# Finding the biaxial strain in the (001) plane that gives TaC (rock salt) a target volume per atom

The target here is a volume per atom of 11.121 Å³ for TaC (rock salt), accepted within 0.030 Å³. Runs at different values of the biaxial strain in the (001) plane are calculated with PBE in Quantum ESPRESSO 7.5 until one meets it. Only the settings -2.4, -1.6, -0.8 and 0 % can be computed.

Starting at 0 %, the calculation returns 11.199 Å³. The current result is too high. Since stretching a crystal usually gives it more volume, the next setting is chosen on the side that corrects this, which is -0.8 %. It gives 11.061 Å³. Since -0.8 % and 0 % are neighbours among the available settings and their results bracket 11.121 Å³ without either being within the tolerance, no setting satisfies the search. The best available is -0.8 %, at 11.061 Å³. Linear interpolation gives about -0.45 % for the target.